The task is to find the pressure at which the band gap of ZrGeO4 (P-4m2) reaches 1.30 eV, within 0.01 eV, using PBE calculations in GPAW. The crystal structures had been relaxed with PBEsol before these calculations. The available settings were limited to 0, 3, 6 and 12 GPa.

The first run, at 0 GPa, gives 1.08 eV. A value below the target came from the very first run, which used an extreme setting. Only the settings on the opposite side are left, and 6 GPa is tried next, giving 1.20 eV. According to a straight line through the two latest runs, the target should be met near 11.0 GPa. The nearest setting, 12 GPa, gives 1.29 eV. Here the target of 1.30 eV is met within the tolerance, after three runs in total.